Selection from crystals of space group I4/mmm that contain palladium by mean nearest-neighbour distance

Which of 9 crystals of space group I4/mmm that contain palladium has a mean nearest-neighbour distance of 2.5899 Å, within 0.0060 Å, is examined here with r2SCAN+rVV10 in the unnamed plane-wave code, the mean nearest-neighbour distance being calculated for one candidate at a time. Each candidate's mean atomic mass, already known, is given in the table below.

```
candidate,mean atomic mass (u)
In8CoCuPd2,104.49
InCuPd2,97.80
PdBi2,174.79
Fe2PdPt5,149.19
CoPd8,101.14
Co2Pd3Si10,47.87
InPd4Sn2Sb,112.46
MnCo5Pd2,70.31
CuPd3,95.70
```

The choice of candidates was guided by earlier results for crystals of space group I4/mmm that contain palladium, according to which those with a higher mean atomic mass mostly show a larger mean nearest-neighbour distance. The first crystal examined is InPd4Sn2Sb, and its mean nearest-neighbour distance is 2.7166 Å. The value is too high, and CuPd3, having a lower mean atomic mass of 95.70 u, is therefore examined. It gives 2.6874 Å. This result is too high, so a crystal with a lower mean atomic mass is taken next: MnCo5Pd2, with a mean atomic mass of 70.31 u. It gives 2.5872 Å. The candidate meeting the target is MnCo5Pd2, with 2.5872 Å.